The question is at which strain along [001] under uniaxial stress the density of Nb2CN (P4/nmm) reaches 7.723 g/cm³, within 0.010 g/cm³. I answered it with PBE calculations in VASP. Runs are restricted to the following settings: 0, +1.5, +3 and +4.5 %.

The first run, at 0 %, gives 7.967 g/cm³.

So far the value is too high. The next setting follows from the fact that stretching a crystal usually lowers its density, which points to +3 %. Its result is 7.798 g/cm³.

The straight line through the two most recent points crosses the target at about +4.3 %. Running at +4.5 %, the nearest option, gives 7.724 g/cm³.

That meets the target within the tolerance, and the search ends there.